Searching among crystals of space group P3m1 for a prescribed volume per atom

Among 8 crystals of space group P3m1, we look for one whose volume per atom comes to 30.523 Å³ within 0.300 Å³, calculating the volume per atom with Stillinger-Weber in LAMMPS 22 Jul 2025 for one candidate after another.

The mean atomic mass is already known for every candidate and is listed in the table below.

```
candidate   mean atomic mass (u)
Zn3Se2S                     64.4
ZnCd7S8                     69.3
Cd3HgSeS3                   89.1
Cd3Te2S                    104.1
ZnCd7Se8                    92.8
ZnCd7Te8                   117.1
CdS                         72.2
Zn4Cd4SeS7                  63.4
```

The candidates are chosen with a rule drawn from earlier results for crystals of space group P3m1, in which those with a higher mean atomic mass have mostly shown a larger volume per atom. We begin with CdS, for which the calculation gives 24.835 Å³. Since the result falls short of the target, we turn to a higher mean atomic mass and take Cd3Te2S, with 104.1 u, which gives 30.717 Å³. This is the crystal that was sought, and the search ends here.